This section identifies which of 14 crystals of space group C2/m has a formation energy of -2.2885 eV/atom, within 0.0900 eV/atom. The formation energy is calculated for one candidate at a time with PBEsol in VASP. Earlier calculations give the mean nearest-neighbour distance of each candidate, as listed in the following table.

```
candidate   mean nearest-neighbour distance (Å)
ZnCd2O3                                   2.169
CdSn2PbS4                                 2.757
Ni2Ir3                                    2.542
Sb2Te2Se                                  2.893
TaV2MoC4                                  2.082
Ca2BiSbO6                                 2.097
RhRu5                                     2.638
Na3In2CoO6                                2.096
Mg2GeSnO6                                 1.986
BaMoP2O8                                  1.680
MgCd6O7                                   2.279
Zr2HfCrN4                                 2.173
Nb2Mn2O7                                  1.895
CoNi2Pt3                                  2.598
```

Earlier results for crystals of space group C2/m show that those with a larger mean nearest-neighbour distance mostly have a higher formation energy. This trend guides the choice of candidates.

1. The search begins with Sb2Te2Se, whose formation energy comes out as -0.1548 eV/atom.
2. This is too high, so a crystal with a smaller mean nearest-neighbour distance is taken next: TaV2MoC4, whose mean nearest-neighbour distance is 2.082 Å. It gives -0.4012 eV/atom.
3. A result above the target calls for a crystal with a smaller mean nearest-neighbour distance. The next candidate, Nb2Mn2O7 (1.895 Å), gives -2.2409 eV/atom.

The result matches the target of -2.2885 eV/atom within the tolerance, so this is the crystal that was looked for.